### Finding the biaxial strain in the (010) plane at which TaNb2VO10 (P1) reaches a target volume per atom

We want a volume per atom of 13.40 Å³ for TaNb2VO10 (P1), within 0.03 Å³. The setting to change is the biaxial strain in the (010) plane. All runs are PBE calculations in VASP. Only a fixed set of settings can be used. These are -4.5, -3, -1.5 and 0 %.

The first setting is 0 %. It gives 13.80 Å³. From physics we know that stretching a crystal usually gives it more volume. The current value is too high, so we move to -3 %. The result is 13.39 Å³. It is within the tolerance. So two runs were enough to reach the target. An interpolation between the runs puts exactly 13.40 Å³ at about -2.93 %.